**The biaxial strain in the (110) plane at which Sc3TiN4 (Pm-3m) reaches the wanted density**

The question was at which biaxial strain in the (110) plane the density of Sc3TiN4 (Pm-3m) reaches 4.74 g/cm³, to within 0.01 g/cm³. I've tried to answer it with PET-OMAD-S calculations in UPET. The calculations can only be run at -1.5, -0.75, 0, +0.75 and +1.5 %.

I started at 0 %, which gave 4.69 g/cm³. So far the value had come out too low. As stretching a crystal usually lowers its density, the sensible next step was -1.5 %, and that run gave 4.80 g/cm³. A linear estimate from the last two points puts the target at roughly -0.68 %, so the next run was at -0.75 %, the closest available setting, giving 4.74 g/cm³. That falls within the tolerance, so no further runs were needed.

For reference, here are all the runs described above, in the order I did them.

| strain (%) | density (g/cm³) |
|---|---|
| 0 | 4.69 |
| -1.5 | 4.80 |
| -0.75 | 4.74 |